## Finding the thickness of a film with (110) faces that gives Na2BrF (P4/mmm) a chosen mean nearest-neighbour distance

For Na2BrF (P4/mmm), we look for the thickness of a film with (110) faces at which the mean nearest-neighbour distance equals 2.4874 Å within 0.0040 Å. Each run uses PBE in VASP. The setting must come from the list 5.6, 8.4, 11.2 and 14 Å, as these are the only values at which a run is possible.

A first calculation at 11.2 Å returns 2.5357 Å. This value is too high, and one run does not tell us which way to go, so we add a second run at 14 Å. It gives 2.5643 Å. The previous step moves away from the target. We therefore run at 5.6 Å, on the opposite side, and obtain 2.4893 Å. Here the result reaches the target of 2.4874 Å within the tolerance, and the search ends.